We want the strain along [0001] under uniaxial stress at which WMo2 (CdI2 type) has a minimum optical phonon frequency of 178.25 cm⁻¹, with a tolerance of 0.50 cm⁻¹. Each run is a PBEsol calculation in the unnamed code. For this question, the set of allowed settings is fixed: -2.4, -1.2, 0, +1.2 and +2.4 %.

The first run, at +1.2 %, gives 180.50 cm⁻¹. The result is too high, and one point does not give a direction. A second run at -1.2 % gives 175.33 cm⁻¹.

A straight line through the last two runs reaches the target at about +0.2 %. The nearest available setting is 0 %, and it gives 178.17 cm⁻¹. This lies within the tolerance around the target, and the search is complete after three runs.